Which of these 9 crystals of space group P2/m has a minimum direct gap of 0.8 eV, within 0.1 eV? To answer that, the candidates were calculated one at a time with vdW-DF-C09 in SIESTA 5.4.2.

Previous calculations provide the volume per atom of all candidates, as follows:

\begin{tabular}{lr}
\hline
candidate & volume per atom (Å³) \\
\hline
ScGaCu2O4 & 11.9 \\
ZrHfSe4 & 24.5 \\
YScIn2N4 & 12.8 \\
ScAgBr4 & 27.4 \\
Mg6ZnCdO8 & 10.0 \\
ScInCu2O4 & 13.3 \\
LuScIn2N4 & 12.5 \\
HfPtS4 & 19.6 \\
ScAlCu2O4 & 11.3 \\
\hline
\end{tabular}

Earlier results for crystals of space group P2/m show that those with a larger volume per atom mostly have a smaller minimum direct gap. That gives a sensible way to choose which candidate to try.

Starting with LuScIn2N4, the calculated minimum direct gap is 1.9 eV. The value is too high. Going to a larger volume per atom leads to ZrHfSe4 at 24.5 Å³, which gives 0.4 eV. Drawing a straight line through the last two points, the target should lie near a volume per atom of 21.3 Å³. The closest remaining candidate is HfPtS4 at 19.6 Å³, which gives 0.8 eV. That is close enough to 0.8 eV, so the search stops with this crystal.